Calculations with LDA, performed in CP2K, are used to find the share of P replaced by N that brings the volume per atom of AlP (zinc blende) to 16.91 Å³ within 0.50 Å³. Runs can be carried out at 0, 25, 50, 75 and 100 % and at no other settings.

Starting at 50 %, the calculation yields 14.40 Å³. As the value is too low and one run gives no indication of the direction to take, the calculation is repeated at 100 %, yielding 10.17 Å³.

Assuming a linear dependence between the last two points, the target would be reached at about 20 %. At 25 %, the nearest setting available, 16.97 Å³ is obtained. Since the deviation from 16.91 Å³ is within the tolerance, this setting was accepted and the search was terminated after three runs.